For Ba2TiSnO6 (Amm2), the goal is a volume per atom of 14.23 Å³ within 0.01 Å³, and PET-OMat-S calculations in UPET are used to find the strain along [100] under uniaxial stress that achieves it. Only the settings 0, +0.8, +1.6 and +2.4 % were available for the calculations, and any answer must be drawn from them.

A first calculation at 0 % gives 14.19 Å³. The value so far was too low. Because stretching a crystal usually gives it more volume, the next run used +0.8 %, which gave 14.23 Å³. This lies within the tolerance, so the search ends here.